**Selection from crystals of four elements on the basis of effective electron mass**

The aim was to find which of 13 crystals of four elements has an effective electron mass of 0.307 mₑ to within 0.050 mₑ. Candidates were calculated one after another with SIESTA 5.4.2 at the PW91 level.

Below, the band gap known from earlier calculations is tabulated for each of the candidates.

| candidate | band gap (eV) |
|---|---|
| ZnHgSe2O8 (Pm) | 1.2 |
| ZnHgS2O8 (Pm) | 2.4 |
| MgCd4SeS4 (R3m) | 0.9 |
| Mg4TeSe2S (Pmm2) | 1.8 |
| LiCr4AsO8 (I-4m2) | 1.0 |
| Al2GaSb2As (Pm) | 0.3 |
| MgCd3Se2S2 (Cm) | 1.1 |
| Al4In2As5P (Cm) | 1.1 |
| Cs2HgPdI6 (I4/mmm) | 0.6 |
| TaNbAg2O6 (R3) | 1.9 |
| YTi2AuO6 (Pmn2_1) | 1.3 |
| BaZr2SnO6 (Pmm2) | 3.0 |
| Ba3PbS2O10 (Cm) | 3.2 |

Candidates were selected with the help of earlier results for crystals of four elements, which show that a larger band gap mostly coincides with a larger effective electron mass.

The first candidate was TaNbAg2O6, for which an effective electron mass of 0.681 mₑ was obtained. This result is too high, so a crystal with a smaller band gap was chosen next: YTi2AuO6, whose band gap is 1.3 eV. It gave 1.847 mₑ. Contrary to expectation, the value obtained for YTi2AuO6 lies further from the target, showing that the band gap alone does not govern the outcome. The search was continued. A crystal with a smaller band gap was required, since the result was too high. For Al2GaSb2As, with 0.3 eV, the calculation yielded 0.044 mₑ. A straight line through the last two results put the target at a band gap of about 0.4 eV. Of the candidates left, Cs2HgPdI6 came nearest, at 0.6 eV, and gave 0.327 mₑ. Agreement within the tolerance was thereby obtained, and the search among the crystals was ended after four runs.